For Rh (fcc), we look for the share of Rh replaced by Cu that brings the mean nearest-neighbour distance to 2.645 Å, within 0.008 Å. Each run uses PET-OMAD-S in UPET 0.3.1. The settings we can actually compute are 0, 25, 50, 75 and 100 %, and that is the full list.

At 50 %, our first calculation gives 2.606 Å.

We're below the target, but with a single run we can't tell which direction helps. So we run at 25 % and get 2.644 Å. We now hit 2.645 Å within the tolerance, which finishes the search after two runs.